**Reaching a target lattice parameter a for B2AsP (P-4m2) by varying the share of B replaced by Al**

To find the share of B replaced by Al for which the lattice parameter a of B2AsP (P-4m2) equals 3.301 Å within 0.030 Å, we run a series of HSE06 calculations in the unnamed plane-wave code. We can run calculations at 0, 25, 75 and 100 %, and at no other settings.

Our first run is at 25 % and gives 3.465 Å.

The value is above the target. One run alone cannot tell us the direction, so we try 0 % next and obtain 3.284 Å.

The result falls within the tolerance, which completes the search in two runs.

If we interpolate between the runs, the point where the result equals 3.301 Å lies near 2.3 %.